# Selection from crystals that contain oxygen by effective electron mass

From 11 crystals that contain oxygen, a crystal with an effective electron mass of 1.16 mₑ, within 0.02 mₑ, is to be found. Candidates are calculated singly with WC in ABINIT. The crystal structures were relaxed with PBE before these calculations. For each candidate, the band gap from previous calculations is shown in the table below.

```json
[
  {"candidate": "SnO2 (P6_222)", "band gap (eV)": 1.78},
  {"candidate": "BaTiO3 (Amm2)", "band gap (eV)": 2.25},
  {"candidate": "ZrSO (half-Heusler)", "band gap (eV)": 1.11},
  {"candidate": "HfGeO4 (P-4m2)", "band gap (eV)": 0.86},
  {"candidate": "TiSiO4 (Cmmm)", "band gap (eV)": 1.05},
  {"candidate": "GeSnO4 (P-42_1m)", "band gap (eV)": 0.58},
  {"candidate": "HfSnO4 (P-42_1m)", "band gap (eV)": 2.27},
  {"candidate": "CaTiO3 (Amm2)", "band gap (eV)": 2.30},
  {"candidate": "SrTiO3 (Amm2)", "band gap (eV)": 1.98},
  {"candidate": "TiO2 (P6_222)", "band gap (eV)": 3.30},
  {"candidate": "NaSr3BiO6 (R-3c)", "band gap (eV)": 1.67}
]
```

For crystals that contain oxygen, earlier calculations indicate that the effective electron mass is mostly larger where the band gap is larger. Candidates are selected with this in mind. The search starts with TiSiO4, for which 0.82 mₑ is obtained. Since the value is too low, SrTiO3 is calculated next for its larger band gap of 1.98 eV. The result is 0.64 mₑ. SrTiO3 does not follow the rule of thumb, as its result moved away from the target. The band gap thus does not account for everything, and the search is continued. Since the value is too low, TiO2 is calculated next for its larger band gap of 3.30 eV. The result is 1.17 mₑ. This matches 1.16 mₑ within the tolerance, so the search is concluded with this crystal.